What we set out to find was the biaxial strain in the (001) plane that brought the strain normal to the plane of ReTcB4 (C2/m) to -0.828 % within 0.080 %, using MACE-MPA-0 calculations in MACE. Only the settings -1.5, -0.75, +0.75 and +1.5 % are admissible for the calculations.

At -0.75 %, the starting point, the calculation gave 0.415 %. Since a crystal that is stretched in a plane usually gets thinner across it, and our value was too high, we went to +1.5 % next. It came out at -0.824 %. The run at +1.5 % gave -0.824 %, which met the target of -0.828 %. In all we had made two runs.